The target is a minimum direct gap of 1.240 eV for GaSe (R3m), within 0.050 eV. I varied the biaxial strain in the (0001) plane and calculated each setting with r2SCAN in GPAW. The structures were not relaxed with the method used here. That step was done with r2SCAN+D3(BJ). At the moment the only settings I can compute are -2, -1, 0, +1 and +2 %.

Starting at 0 %, I got 1.473 eV. That is too high. One run doesn't show which way to go, so I made a second one at −2 %. It gives 2.002 eV.

A straight line through the last two runs reaches the target at about +0.9 %. The nearest available setting is +1 %, which gives 1.212 eV. This is close enough to 1.240 eV. The search ends after three runs.